Which pressure brings the density of H2C7S6 (P-1) to 2.37 g/cm³, within 0.02 g/cm³? rVV10 calculations in the unnamed code are made at several settings to find out. The available settings are limited to 0, 2, 4 and 6 GPa.

The search starts at 0 GPa, which gives 2.03 g/cm³.

So far the value was too low. The next setting, 4 GPa, lies on the side indicated by the fact that pressure raises the density. Its result was 2.37 g/cm³.

At 4 GPa, the value 2.37 g/cm³ lies within the tolerance, and the search ends after two runs.